Which pressure gives MgZnSeS (P3m1) the wanted mean nearest-neighbour distance

The mean nearest-neighbour distance of MgZnSeS (P3m1) was to be brought to 2.37 Å, within 0.01 Å, by choosing the pressure. Each run used PBEsol in Quantum ESPRESSO. Runs were possible only at 0, 1.5, 3 and 6 GPa.

The first run, at 0 GPa, gave 2.42 Å. The value so far was too high. Since pressure usually brings the atoms closer together, the next run used 1.5 GPa, which gave 2.40 Å. The last two results, joined by a straight line, pointed to about 3.7 GPa. The nearest setting was 3 GPa, which gave 2.38 Å. This was within the tolerance, and the search for 2.37 Å ended after three runs.